We look for a volume per atom of 23.18 Å³, within 0.90 Å³, among 16 crystals of space group R3m. Each candidate gets its own PET-MAD-S 1.6 calculation in UPET 0.3.1.

The following table gives the mean atomic mass, known in advance, for all candidates:

| candidate | mean atomic mass (u) |
|---|---|
| In5As2P3 | 82 |
| TiVC | 37 |
| Al3Ga2P5 | 38 |
| B2AsN | 28 |
| Al3Ga4As4P3 | 54 |
| MgCdTeS | 74 |
| ZrSi4GeN8 | 28 |
| MgSnSeS | 64 |
| Hg4PbTe4Se | 160 |
| Si2PbN4 | 46 |
| GaIn4As2N3 | 72 |
| AgCSN | 41 |
| LiSiGe | 36 |
| BeCd4Te5 | 110 |
| NaLiBrCl | 36 |
| Si7Ge3 | 41 |

Among crystals of space group R3m, those with a higher mean atomic mass mostly have a larger volume per atom. We use this trend to choose the next candidate. For the first candidate, In5As2P3, the volume per atom is 26.77 Å³. The result is above the target, so we pick a crystal with a lower mean atomic mass. This is MgSnSeS, with 64 u. It yields 22.65 Å³. This crystal meets the target. No further candidates are needed.